Candidates are taken from 14 crystals of space group Cm that contain nitrogen and calculated one by one with SIESTA at the LDA level, until one has a band gap within 0.09 eV of 0.70 eV. The calculations use structures previously relaxed with PBE. The candidates and their known mean atomic mass:

```json
[
  {"candidate": "TaNbCN", "mean atomic mass (u)": 74.97},
  {"candidate": "AlGaIn2N4", "mean atomic mass (u)": 47.80},
  {"candidate": "SiGeN2O", "mean atomic mass (u)": 28.95},
  {"candidate": "AlIn2BN4", "mean atomic mass (u)": 40.43},
  {"candidate": "AlWMo2N4", "mean atomic mass (u)": 57.34},
  {"candidate": "Ga3InN4", "mean atomic mass (u)": 47.50},
  {"candidate": "GaIn2BN4", "mean atomic mass (u)": 45.78},
  {"candidate": "ScBN2", "mean atomic mass (u)": 20.95},
  {"candidate": "ScIn5N6", "mean atomic mass (u)": 58.59},
  {"candidate": "Al6AsPN4", "mean atomic mass (u)": 26.98},
  {"candidate": "TaNb5N6", "mean atomic mass (u)": 60.79},
  {"candidate": "In5BN6", "mean atomic mass (u)": 55.75},
  {"candidate": "Ti2Si2SN4O", "mean atomic mass (u)": 25.60},
  {"candidate": "ScAlIn2N4", "mean atomic mass (u)": 44.70}
]
```

For crystals of space group Cm that contain nitrogen, earlier results indicate that the band gap is mostly smaller where the mean atomic mass is higher. Candidates are selected accordingly. For Ti2Si2SN4O, the first candidate, the calculation gives 1.86 eV. Above target. A candidate with a higher mean atomic mass is taken: ScAlIn2N4, mean atomic mass = 44.70 u, giving 1.22 eV. Linear estimate from the last two results: mean atomic mass ≈ 60.22 u. Nearest remaining candidate: TaNb5N6 (60.79 u), result 0.00 eV. A straight line through the last two results puts the target at a mean atomic mass of about 51.56 u. Of the candidates left, AlGaIn2N4 comes nearest, at 47.80 u, and it gives 0.66 eV. This is the crystal being searched for, and the search ends.